## On the band gap of crystals of 5 elements and the choice of a crystal with a set value

The question is which of 8 crystals of 5 elements has a band gap of 3.48 eV, within 0.09 eV. The band gap is calculated with PBEsol in GPAW, one candidate at a time.

The table below gives the known mean atomic mass of every candidate.

| candidate | structure | mean atomic mass (u) |
|---|---|---|
| Al4In4Sb3AsP4 | Cm | 71 |
| Zn3Al3SbAs2Se3 | Cm | 65 |
| Zr2HfTiPb4O12 | Amm2 | 71 |
| Ga4Ag2As2Se3S | C2 | 76 |
| Rb2Ti2Ag2PN3 | Fmm2 | 56 |
| BaSr2TiWO8 | R3m | 52 |
| CsKAgAuCl6 | P4_2/mmc | 69 |
| ScZnCdCuS4 | I-4 | 52 |

For crystals of 5 elements, earlier calculations indicate that the band gap is mostly smaller where the mean atomic mass is higher. The search made use of this. The initial candidate, Zn3Al3SbAs2Se3, has a calculated band gap of 0.90 eV. Too low a value calls for a lower mean atomic mass, so BaSr2TiWO8, with 52 u, follows and gives 3.43 eV. This crystal is therefore the one that was sought, and the search ended there.